**Tuning the lattice parameter a of NiSi2 (fluorite) through the share of Ni replaced by Ru**

Our aim is a lattice parameter a of 5.5000 Å for NiSi2 (fluorite), within 0.0200 Å, by choosing the share of Ni replaced by Ru. We find the right setting through PBEsol calculations done with the unnamed code. Calculations can be run only at the settings 0, 25, 75 and 100 %.

Our starting point is 75 %. There the result is 5.5591 Å.

This is too high, and a single run does not tell us which way to go, so we make a second run at 25 %. It gives 5.4424 Å. Since the neighbouring settings 25 % and 75 % give results on either side of the target of 5.5000 Å, and both fall outside the tolerance, the search cannot succeed with the settings available. The nearer result belongs to 25 %, at 5.4424 Å. Linear interpolation between the two suggests a setting of about 50 %.